Using PBEsol in Quantum ESPRESSO 7.5, runs at several settings of the pressure are made until the volume per atom of RbN3 (P4/mmm) lies within 0.200 Å³ of 15.261 Å³. The available settings are limited to 0, 4, 8 and 12 GPa.

We start at 0 GPa, which gives 19.163 Å³. So far the value is too high. The next setting, 8 GPa, is chosen on the side indicated by the fact that pressure lowers the volume per atom, and it gives 15.212 Å³. This run is within the tolerance, and the search concludes after two runs. By interpolation, the setting for exactly 15.261 Å³ is about 7.90 GPa.